Finding the strain along [100] under uniaxial stress that gives AlGaIn4Sb6 (Cm) a target volume per atom

The aim is to find the strain along [100] under uniaxial stress at which AlGaIn4Sb6 (Cm) has a volume per atom of 33.025 Å³, to within 0.010 Å³. Calculations use PET-OMat-S+D3(BJ) in UPET. The choice of setting is limited to 0, +1, +2 and +3 %.

A first calculation at 0 % yields 32.935 Å³.
The current result is too low. It is known that stretching a crystal usually gives it more volume. This points to +2 %, which gives 33.122 Å³.
Drawing a straight line through the last two results gives about +1.0 %. At +1 %, the nearest setting, the result is 33.028 Å³.
That is close enough to 33.025 Å³. No further runs are needed.